For LaAlO3 (cubic perovskite), the biaxial strain in the (110) plane is sought at which the in-plane stress comes to -7.747 GPa, with a tolerance of 1.000 GPa. The runs are PBEsol calculations performed in VASP. Within the present scheme, calculations are possible exclusively at -3, -1.5, +1.5 and +3 %.

The initial run is made at +3 % and yields 12.056 GPa. The current value is too high. It is known that more stretching needs more tensile stress. The search therefore moves to -1.5 %, which yields -7.333 GPa. Since this is within the tolerance, the search terminates here, having required two runs.